Using PBEsol in the unnamed code, we calculate the substitution energy of 10 point defects in crystals that contain tantalum one by one until a value of 0.94 eV, within 0.20 eV, is found. Earlier calculations provide the change in volume per atom for every candidate. These values are collected below.

| candidate | crystal structure | defect | change in volume (%) |
|---|---|---|---|
| Ta2GaC | P6_3/mmc | Zn-doped, cell of 32 atoms | 0.1 |
| TaC | rock salt | Ir-doped, cell of 32 atoms | -0.3 |
| Ta2Nb4C3 | Cm | W-doped, cell of 27 atoms | -0.7 |
| Ta2O5 | C2/c | Ce-doped, cell of 42 atoms | 2.5 |
| TaSi4C5 | P3m1 | Ga-doped, cell of 40 atoms | -0.9 |
| Ta2CN | Cmc2_1 | B-doped, cell of 32 atoms | 1.1 |
| Ta5Si3 | I4/mcm | Al-doped, cell of 32 atoms | 0.6 |
| Ta | bcc | Gd-doped, cell of 32 atoms | 1.2 |
| TaNb3Al12 | P2/m | Ge-doped, cell of 32 atoms | 0.0 |
| TaB2 | P6/mmm | Ti-doped, cell of 24 atoms | -0.9 |

Among point defects in crystals that contain tantalum, a larger change in volume per atom has mostly gone together with a higher substitution energy in earlier results, and the choice of candidates is guided by this. A first calculation for Zn-doped Ta2GaC yields 0.48 eV. The result lies below the target. Moving to a larger change in volume per atom, we calculate Al-doped Ta5Si3 (change in volume per atom 0.6 %) and find 0.83 eV. With 0.83 eV, Al-doped Ta5Si3 meets the target, so two runs were needed in total.